So we have 10 crystals that contain tin to pick from. Target density of states near the Fermi level: 0.313 states/eV per atom, tolerance 0.010 states/eV per atom. Calculations are LDA in FLEUR MaX-R8.1, one crystal at a time. The geometries here were relaxed with PBE+D3(BJ) first. These calculations used them as they were.

For each candidate we already know the mean atomic mass. Here it is:

```
candidate  structure  mean atomic mass (u)
InAuSn          I4mm                   144
ZrSnSe2S2         Pm                    72
ZrSnSe4         P2/m                    88
NbSnSeS3        P3m1                    64
TaSnTe4         P3m1                   135
SiSnTe        P4/nmm                    91
PtSnTe4        P-3m1                   137
TiSnS4          C2/m                    49
ZrSnS4          C2/m                    56
TiSnSe4         C2/m                    80
```

Earlier results on crystals that contain tin tell us something. Mean atomic masses and densities of states near the Fermi level mostly rise together there. A higher mean atomic mass points to a higher density of states near the Fermi level. That guides the search.

For ZrSnSe2S2, the density of states near the Fermi level is 0.198 states/eV per atom. That's our starting point. The value is too low, so we move to a higher mean atomic mass. We take SiSnTe (91 u) and get 0.431 states/eV per atom. A linear estimate from the last two results says: mean atomic mass near 81 u. The nearest candidate left is TiSnSe4 (C2/m), with 80 u. Result: 0.371 states/eV per atom. Here is where the search stands after three runs. Going by the results and the rule that guided us, the crystal we want should have a mean atomic mass between 72 u and 80 u. No candidate left to try sits in that window. The closest result was for TiSnSe4 (C2/m), with 0.371 states/eV per atom.